This section searches 8 crystals that contain lead for a longitudinal speed of sound of 2.591 km/s, with a tolerance of 0.100 km/s. The longitudinal speed of sound of each candidate is computed in turn with VASP 6.6.1 at the PBEsol level.

Values of the volume per atom from earlier calculations are available for the candidates and are summarised below.

```
candidate      structure  volume per atom (Å³)
Au2Pb        cubic Laves                  20.9
NbRhPb      half-Heusler                  20.0
Sn3PbO8             Immm                  12.7
Si3PbC4             P3m1                  12.1
AgPb              P4/nmm                  23.2
Ti2SnPbO6           P4mm                  13.0
CaPb3S4            Pm-3m                  25.0
CaHfTiPbO6            Pm                  13.0
```

Among crystals that contain lead, a larger volume per atom has mostly gone together with a lower longitudinal speed of sound in earlier results, and the choice was made accordingly.

Starting with Si3PbC4, the calculated longitudinal speed of sound is 7.786 km/s. The value is above the target, and AgPb, with a larger volume per atom of 23.2 Å³, is tried next. It gives 2.616 km/s. The search ends here, as this crystal fits the target. In total, two runs were made.